For InBN2 (P-4m2), we vary the strain along [001] under uniaxial stress and calculate the volume per atom with mBEEF in VASP 6.6.1 until it meets 10.083 Å³, within 0.008 Å³. Our setup supports runs at -1.5, 0, +1.5 and +3 % only.

The search begins at -1.5 %, with a result of 9.914 Å³. Because stretching a crystal usually gives it more volume, a result that is too low points to +1.5 % as the next setting. That run gives 10.016 Å³. A straight line through the two latest results meets the target near +3.5 %, so the next run uses +3 % and returns 10.078 Å³. With the result inside the tolerance around the target of 10.083 Å³, the search finishes after three runs.